We search 14 point defects in crystals that contain magnesium for one with a substitution energy of 4.11 eV. A deviation of up to 0.40 eV is accepted. Each candidate is calculated in turn with r2SCAN+D3(BJ)-ATM in the unnamed code. The table below gives the change in volume per atom for each candidate. These values come from earlier calculations.

```
candidate	crystal structure	defect	change in volume (%)
Mg2GeO4	spinel	Sn-doped, cell of 56 atoms	1.542
MgSiO3	Cmcm	In-doped, cell of 60 atoms	3.540
Mg2ZnCdO4	P4/mmm	P-doped, cell of 32 atoms	4.690
MgSiP2	I-42d	In-doped, cell of 40 atoms	0.026
MgCu2SiS4	Pmn2_1	In-doped, cell of 32 atoms	2.839
MgAl2O4	Cmcm	H-doped, cell of 70 atoms	0.627
MgO	I4/mmm	N-doped, +0.8% biaxial strain in the (001) plane, cell of 54 atoms	0.294
La2MgGeO6	R-3	Si-doped, cell of 40 atoms	-1.404
Mg3Nb6O11	P-3m1	As-doped, cell of 40 atoms	3.424
Mg2TaN3	C2/m	Sn-doped, cell of 36 atoms	0.901
Ba2MgP2	Ibam	O-doped, cell of 30 atoms	-2.803
MgWO4	P2/c	In-doped, cell of 24 atoms	2.965
MgInAg2F7	Imma	Ti-doped, cell of 44 atoms	-1.127
MgSb2O6	P4_2/mnm	Cl-doped, cell of 36 atoms	5.068
```

Among point defects in crystals that contain magnesium, a larger change in volume per atom mostly goes with a higher substitution energy. Earlier results show this. We use it to choose the next candidate. We start with Si-doped La2MgGeO6. The calculation gives −3.16 eV. Since the result is too low, the next candidate has a larger change in volume per atom. It is In-doped MgWO4, whose change in volume per atom is 2.965 %. The calculation gives 4.15 eV. This value is close enough to 4.11 eV. The search is complete after two runs.